Finding the strain along [110] under uniaxial stress that gives MgSc (CsCl type) a target transverse strain

Here I determine, with PET-MAD-S 1.6 calculations in UPET 0.3.1, the strain along [110] under uniaxial stress at which MgSc (CsCl type) has a transverse strain of 0.568 % within 0.050 %. My calculations cover -2, -1, +1 and +2 % and nothing else.

The run at -1 % comes first and gives 0.264 %. Because a crystal that is stretched in one direction usually shrinks across it and the current value is too low, the next setting to try is -2 %. It gives 0.562 %. This is within the tolerance, so I stopped after two runs.